Which pressure brings the volume per atom of ZrTi3O8 (Cm) to 12.9 Å³, within 0.1 Å³, can be answered with PBE calculations in the unnamed plane-wave code, and that is what was done here. Keep in mind that the available settings are limited to 0, 5, 10 and 20 GPa.

The search begins at 5 GPa, which gives 12.5 Å³.

Because pressure lowers the volume per atom, a result that is too low points toward 0 GPa. Running that setting gives 12.9 Å³.

That is within the tolerance of the target, so the search stops here.